We set out to find which of 11 films with (110) faces that contain chlorine has an ionisation energy of 6.71 eV, within 0.10 eV, calculating the ionisation energy with HSE06@PBE in GPAW for one candidate at a time. The geometries entering these calculations come from an earlier relaxation with PBEsol.

As a starting point, the band gap of each candidate, obtained in earlier calculations, is given in the table below.

| candidate | crystal structure | film | band gap (eV) |
|---|---|---|---|
| CsKCl2(110) | – | 9 Å, Cs at the surface | 5.1 |
| Cs2SnCl6(110) | Fm-3m | 3.7 Å | 4.5 |
| AgCl(110) | rock salt | 15.4 Å | 2.4 |
| LiCl(110) | rock salt | 5.4 Å | 5.9 |
| CsRbCl2(110) | P4/mmm | 13.5 Å | 5.8 |
| CsSrCl3(110) | Cmcm | 8.3 Å | 6.1 |
| CsTlICl(110) | P4mm | 17.1 Å | 3.3 |
| CaCl2(110) | fluorite | 9.4 Å | 5.9 |
| ZnCl2(110) | I-42d | 9.7 Å | 5.3 |
| Li3Al3Cl2F10(110) | – | 9 Å, Cl at the surface | 6.8 |
| CsCl(110) | CsCl type | 17.3 Å | 5.7 |

Since earlier work on films with (110) faces that contain chlorine found that a larger band gap usually accompanies a higher ionisation energy, the candidates were chosen with this in mind.

1. For CaCl2(110), the first candidate, the ionisation energy turned out to be 7.27 eV.
2. The result was too high. We therefore chose a candidate with a smaller band gap, ZnCl2(110) with 5.3 eV, and obtained 8.76 eV.
3. The result for ZnCl2(110) moved away from the target, contrary to the rule of thumb, so the band gap is evidently not all that counts. We continued the search from there. With the value above the target, we moved to AgCl(110), whose band gap of 2.4 eV is smaller, and found 6.64 eV.

This is the crystal that was sought, so the search ended here after three runs.